The question was at which biaxial strain in the (10-10) plane the volume per atom of SrAuBi (P6_3/mmc) would be 31.236 Å³, with a tolerance of 0.030 Å³. It was answered by runs with SevenNet-l3i5 in SevenNet 0.13.0. Only the settings -1, -0.5, 0, +0.5 and +1 % were open to calculation.

Starting at -1 %, the calculation returned 30.765 Å³.

The value so far was too low. Since stretching a crystal usually gives it more volume, the next run used 0 %, which gave 31.090 Å³.

The straight line through the two most recent results crossed the target near +0.45 %. At +0.5 %, the nearest available setting, the result was 31.255 Å³.

This met the tolerance, and the search stopped after three runs.